**Search for the pressure that gives Ga3Ag3Sn2 (Pmm2) a target volume per atom**

At which pressure does Ga3Ag3Sn2 (Pmm2) have a volume per atom of 20.435 Å³? A deviation of up to 0.040 Å³ is accepted. The search uses PET-OMat-S calculations run in UPET. No runs can be made at settings other than 0, 0.5, 1 and 2 GPa.

The search starts at 0 GPa. The result is 20.807 Å³. Status: the value is too high. Known relation: pressure lowers the volume per atom. Next setting: 1 GPa. Result: 20.413 Å³. The target of 20.435 Å³ is met within the tolerance. The search stops here.